Target: a formation energy of -3.564 eV/atom, within 0.100 eV/atom, from a pool of 10 crystals that contain zirconium. Each run covers one candidate, using PBEsol in GPAW. From earlier calculations, the volume per atom of every candidate is already known:

| candidate | volume per atom (Å³) |
|---|---|
| ZrHfTiNbO8 (Pmmm) | 11.85 |
| Ba3ZrTi2O9 (Cmmm) | 13.28 |
| ZrHf4O10 (C2/m) | 10.72 |
| ScZrTaV (Pmm2) | 18.48 |
| ZrTiSi2 (Pmmm) | 15.81 |
| Sc2ZrAs2Se2 (Pmmm) | 21.82 |
| ZrRuP (Pnma) | 14.95 |
| Zr3HfSe8 (I-42m) | 23.30 |
| ZrAl2Cu (P4/nmm) | 16.33 |
| CaZrSeO2 (P4/mmm) | 18.06 |

Earlier results for crystals that contain zirconium show that those with a larger volume per atom mostly have a higher formation energy. This guides the choice of candidates.

1. For ZrHfTiNbO8, the first candidate, the result is -3.130 eV/atom.
2. The value lies above the target. Next is ZrHf4O10, whose volume per atom of 10.72 Å³ is smaller, and it gives -3.506 eV/atom.

Here the search ends, since this is the crystal that was looked for.